The question here is what shear strain between [001] and [110] brings the band gap of AlP (zinc blende) to 1.45 eV, to within 0.01 eV. Calculations with PBEsol in VASP 6.6.1 answer it. The settings we could run are 0, +0.75, +1.5 and +2.25 %. Nothing in between was computed.

Starting at +0.75 % gives 1.42 eV.

That's too low, and one run doesn't show which way to go, so the next is at 0 %. It gives 1.45 eV. That meets the target of 1.45 eV within the tolerance. The search is finished.